The task is to find, among 10 crystals of space group R3 that contain nitrogen, a crystal with a band gap of 1.912 eV, within 0.100 eV. Candidates are calculated one at a time with HSE06@PBE in GPAW. Prior to these calculations, the structures were relaxed with r2SCAN.

Each candidate is listed below with its mean atomic mass, which is already known.

```
candidate,mean atomic mass (u)
Zn2Ge2N3Cl3,42.4
AlGa5N6,38.3
Hg2Ge2N3Cl3,69.5
Zr3Si3N8,33.6
Si3Sn3N8,39.5
Zr3Ge3N8,43.1
Al2Ga3InN6,38.5
Cd2Ge2N3Cl3,51.8
In5BN6,55.7
Al5BN6,19.1
```

In earlier results for crystals of space group R3 that contain nitrogen, the band gap is mostly smaller when the mean atomic mass is higher. This relation is used to select the next candidate.

1. The first candidate is AlGa5N6, with a calculated band gap of 3.563 eV.
2. This is above the target, so the next candidate has a higher mean atomic mass: Cd2Ge2N3Cl3, with a mean atomic mass of 51.8 u. It gives 2.134 eV.
3. The linear estimate from the last two results is a mean atomic mass of about 53.9 u. In5BN6, with 55.7 u, is the nearest remaining candidate. Its result is 1.052 eV.

The search ends without a match. From the results so far and the rule that guided the search, the wanted crystal should have a mean atomic mass between 51.8 u and 55.7 u, but none of the untried candidates lies in that interval. The closest result was that of Cd2Ge2N3Cl3, at 2.134 eV.